Crystals that contain copper: a search by Debye temperature

Among 10 crystals that contain copper, we want one whose Debye temperature comes to 455.4 K, within 6.0 K. The calculations use PET-OMat-S in UPET 0.3.1, one candidate at a time. The mean atomic mass is already known for every candidate. Here it is:

<table>
<tr><th>candidate</th><th>mean atomic mass (u)</th></tr>
<tr><td>Cu2AuPdSn2 (I4mm)</td><td>111</td></tr>
<tr><td>In3Cu2Au2Sn (Pmm2)</td><td>123</td></tr>
<tr><td>ZnCuS2 (C2/m)</td><td>48</td></tr>
<tr><td>CuScO2 (R-3m)</td><td>35</td></tr>
<tr><td>LaCu2 (P6/mmm)</td><td>89</td></tr>
<tr><td>Cu3Ag (Cu3Au type)</td><td>75</td></tr>
<tr><td>CuIrW2 (Pmm2)</td><td>156</td></tr>
<tr><td>Fe2CoCu (P2/m)</td><td>59</td></tr>
<tr><td>Co5CuTe8 (F-43m)</td><td>99</td></tr>
<tr><td>Co3CuAg2Sn2 (Pmm2)</td><td>87</td></tr>
</table>

Earlier results tell us something useful about crystals that contain copper: when the mean atomic mass is higher, the Debye temperature is mostly lower. This guides which candidate we pick.

1. Our first candidate, In3Cu2Au2Sn, gives 179.5 K.
2. The value is below the target. We move to a lower mean atomic mass and pick CuScO2, with 35 u, which gives 456.4 K.

This is the one we were after, with the target of 455.4 K met, and the search ends after two runs.